The goal is a change in volume per atom of 1.746 %, within 0.200 %. We test 10 point defects in crystals that contain sulfur one by one, using PBE+D3(BJ) in VASP.

Earlier calculations provide the following values of distance to the site's neighbours.

```
candidate   crystal structure                                           defect  mean distance to neighbours (Å)
Ti2WMoS8                 P3m1                       As-doped, cell of 36 atoms                           2.5532
GaInS2                  P-6m2                       Cd-doped, cell of 32 atoms                           2.5752
Ga4Se3S                  P3m1                       Te-doped, cell of 32 atoms                           2.6163
PtSnSe3S                   Pm                                           25% Al                           2.5400
TiPt2Se4S2               P3m1                                           25% As                           2.4762
W2SeS3                   Pmm2                       Bi-doped, cell of 24 atoms                           2.8741
LiTi3S6                 P-3m1                       Hf-doped, cell of 30 atoms                           2.4958
HfTiSe2S2                  Pm                        N-doped, cell of 24 atoms                           1.9932
VMoSe3S                  P3m1  8.33% P, −1% biaxial strain in the (0001) plane                           2.4003
MoS2                 P6_3/mmc                        P-doped, cell of 24 atoms                           2.4099
```

Among point defects in crystals that contain sulfur, those with a larger distance to the site's neighbours mostly have a larger change in volume per atom, according to earlier results. The search uses this trend.

1. First, As-doped Ti2WMoS8: the change in volume per atom is −0.225 %.
2. Below the target, the search moves to a larger distance to the site's neighbours and takes Bi-doped W2SeS3 (2.8741 Å). This gives 2.729 %.
3. Since the value is too high, we try Te-doped Ga4Se3S. Its distance to the site's neighbours of 2.6163 Å is smaller. The result is 1.644 %.

The result is close enough to 1.746 %, so this is the crystal looked for.